### Sn (diamond): lattice parameter a against pressure

At which pressure does Sn (diamond) have a lattice parameter a of 6.497 Å, within 0.005 Å? To be answered by r2SCAN calculations in VASP. Runs are available only at 0, 0.5, 1, 1.5 and 2 GPa.

First run at 1 GPa gives 6.519 Å. The result is too high, and pressure usually shortens the lattice parameters. That points to 2 GPa, which was run next and gives 6.476 Å. A line through the last two results gives about 1.51 GPa. Nearest setting is 1.5 GPa, result 6.497 Å. That meets the tolerance. No further runs needed.